The question is at which biaxial strain in the (11-20) plane the volume per atom of Si3Ge7 (R3m) reaches 22.48 Å³, within 0.03 Å³. This is answered by calculations with PBE in VASP 6.6.1. The available settings are limited to -0.5, 0, +0.5 and +1 %.

The initial run was done at 0 % and yields 22.66 Å³. The value so far is too high. Since stretching a crystal usually gives it more volume, the next run uses -0.5 %, which gives 22.48 Å³. That lies within the tolerance, and no further runs were needed.